Finding a crystal with the right density among crystals that contain silicon

Let's find a crystal among 10 crystals that contain silicon whose density is 13.38 g/cm³, within 0.20 g/cm³. We run the unnamed code with PBE on one candidate at a time. To guide the choice we have the mean atomic mass for all candidates, as listed here.

| candidate | structure | mean atomic mass (u) |
|---|---|---|
| Si4Ge2SnC | Cm | 48.5 |
| SiC | R3m | 20.0 |
| Ni4PtSi3 | R3 | 64.3 |
| CuPdSi3Ge | R3m | 54.5 |
| Ta6SiC5 | C2/m | 97.8 |
| Si2Ge5Sn | P3m1 | 67.3 |
| Hf2SiGeO8 | I-4 | 48.8 |
| Si5Sn2C | Cm | 48.7 |
| Si3GePb2 | F222 | 95.2 |
| Si4Ge5Pb | I-4m2 | 68.3 |

Earlier results for crystals that contain silicon show that those with a higher mean atomic mass mostly have a higher density, and we use this to guide the choice. The first candidate is Si4Ge2SnC, which gives 4.04 g/cm³. As the result falls short of the target, Ta6SiC5, with a higher mean atomic mass of 97.8 u, is calculated next and gives 13.35 g/cm³. This is the one, so we stop the search here.